Which of 11 crystals of space group Pa-3 has a lattice parameter a of 5.7467 Å, within 0.0500 Å? The lattice parameter a is calculated with rev-vdW-DF2 in CP2K 2026.2 for one candidate at a time. For all candidates, the mean atomic mass is known beforehand. It is listed below.

| candidate | mean atomic mass (u) |
|---|---|
| RuS2 | 55 |
| PtP2 | 86 |
| HfSe2 | 112 |
| Te2C | 89 |
| PtBi2 | 204 |
| WSe2 | 114 |
| N | 14 |
| PdSe2 | 88 |
| PtAs2 | 115 |
| PdTe2 | 121 |
| PtSb2 | 146 |

For crystals of space group Pa-3, previous results indicate that the lattice parameter a is mostly larger where the mean atomic mass is higher. The search uses this to select candidates.

First, PtBi2 is calculated. Its lattice parameter a comes out as 6.8723 Å. Too high a result calls for a lower mean atomic mass. The choice falls on WSe2, whose mean atomic mass is 114 u, and it gives 6.2370 Å. A straight line through the last two results suggests a mean atomic mass near 45 u. RuS2, at 55 u, is the nearest remaining candidate and yields 5.6457 Å. A linear estimate from the last two results places the target near a mean atomic mass of 65 u. The closest remaining candidate is PtP2, at 86 u, which yields 5.7522 Å. This crystal meets the target, and the search ends after four runs.